Tuning the formation energy of Ta2PdSe3S3 (single layer) by share of S replaced by Te

This search seeks the share of S replaced by Te for which Ta2PdSe3S3 (single layer) has a formation energy of −0.634 eV/atom, with a tolerance of 0.020 eV/atom. Each run is a PBE calculation performed in Quantum ESPRESSO. Calculations are available only at the following settings: 0, 33.3, 66.7 and 100 %.

The initial setting is 0 %. This gives −0.762 eV/atom.

The initial calculation was made at an extreme setting and produced a value below the target. This leaves only settings on one side, and the search proceeds to 66.7 %, for which the result is −0.593 eV/atom.

With the target bracketed by the runs at 0 % and 66.7 %, the calculation is repeated at 33.3 %, which lies in between, and gives −0.677 eV/atom.

Although −0.634 eV/atom lies between the results for 33.3 % and 66.7 %, which are adjacent among the available settings, neither result falls within the tolerance. Of the two, 66.7 % comes closest, with −0.593 eV/atom. Interpolating linearly gives an estimate of about 50 %.

The complete set of runs, arranged in the order in which they were made, is given in the table below.

```
share replaced (%)  formation energy (eV/atom)
0                                       −0.762
66.7                                    −0.593
33.3                                    −0.677
```